This search goes through 11 crystals that contain nitrogen to find one with a Young's modulus of 103.8 GPa within 10.0 GPa. Candidates are calculated one by one using MACE-MPA-0 in MACE.

Earlier calculations give the formation energy for each of the candidates, as listed below.

<table>
<tr><th>candidate</th><th>structure</th><th>formation energy (eV/atom)</th></tr>
<tr><td>In6PN5</td><td>Cm</td><td>0.055</td></tr>
<tr><td>TaNb4VN6</td><td>P-6</td><td>−0.918</td></tr>
<tr><td>Al3In2As4N</td><td>Cm</td><td>−0.335</td></tr>
<tr><td>HfMo5N6</td><td>P-31m</td><td>−0.522</td></tr>
<tr><td>Zr3HfC2N2</td><td>Pmm2</td><td>−1.376</td></tr>
<tr><td>Nb4CrN5</td><td>P-6m2</td><td>−0.891</td></tr>
<tr><td>Zn2Ni3Pd3N2</td><td>P4mm</td><td>−0.016</td></tr>
<tr><td>Zr4Ti2NbN7</td><td>R-3m</td><td>−1.617</td></tr>
<tr><td>Ta3V2N5</td><td>Amm2</td><td>−0.982</td></tr>
<tr><td>Sc2GaN3</td><td>Immm</td><td>−1.275</td></tr>
<tr><td>CaMgZnN2</td><td>P2/c</td><td>−0.636</td></tr>
</table>

Earlier results for crystals that contain nitrogen show that those with a higher formation energy mostly have a lower Young's modulus. We use this to guide the choice.

Our first candidate, Nb4CrN5, gives a Young's modulus of 282.7 GPa. Since the result is too high, the next candidate should have a higher formation energy. We take Zn2Ni3Pd3N2 (−0.016 eV/atom) and get 142.8 GPa. The value is above the target, so we go to a higher formation energy. In6PN5, with 0.055 eV/atom, gives 100.8 GPa. This crystal meets the target of 103.8 GPa within the tolerance, so we stop after three runs.